This section follows a search for the strain along [100] under uniaxial stress at which the volume per atom of BaSrTa2O6 (Amm2) equals 13.39 Å³ within 0.01 Å³, using PET-MAD-S 1.6 in UPET 0.3.1. Runs exist for 0, +0.8, +1.6 and +2.4 % and for no other settings, so the question has to be answered on this grid.

The search begins at 0 %, where the value is 13.35 Å³.

Our current result is too low. We know from physics that stretching a crystal usually gives it more volume. This points to +1.6 % as the next setting, and the calculation gives 13.42 Å³.

A straight line through the last two runs reaches the target at about +0.91 %. The nearest setting available is +0.8 %, which gives 13.38 Å³.

This agrees with the target within the tolerance, which concludes the search.